Which of 13 crystals that contain silver has a formation energy of −1.23 eV/atom, within 0.10 eV/atom? The formation energy is calculated with PBEsol in Quantum ESPRESSO, one candidate at a time.

From earlier calculations, the candidates have the following values of mean nearest-neighbour distance:

| candidate | structure | mean nearest-neighbour distance (Å) |
|---|---|---|
| Al4Ag | I4/mmm | 2.82 |
| HfInAg2 | Heusler | 2.89 |
| MgAg2C2O6 | R-3 | 1.56 |
| Ag2RhIr | P3m1 | 2.68 |
| AgW | Cmmm | 2.65 |
| BaMgAg2P2O8 | P-3m1 | 1.79 |
| Ba2CuAg3O4 | C2/m | 2.08 |
| La4Cu2AgAuSe8 | P2 | 2.59 |
| AgSi3 | P-6m2 | 2.73 |
| Ti2Ag5F13 | C2/m | 2.05 |
| LiTa2AgO6 | R3 | 2.00 |
| LiAgH2 | R-3m | 2.07 |
| BaAg4SbP | R3m | 2.76 |

The search is guided by a trend seen in earlier results for crystals that contain silver: where the mean nearest-neighbour distance is larger, the formation energy is mostly higher as well.

The first candidate is BaAg4SbP, with a formation energy of −0.30 eV/atom. To lower the result, a crystal with a smaller mean nearest-neighbour distance is taken: La4Cu2AgAuSe8 (2.59 Å). Its result is −1.30 eV/atom. Its result meets the target of −1.23 eV/atom within the tolerance, and the search among the crystals ends.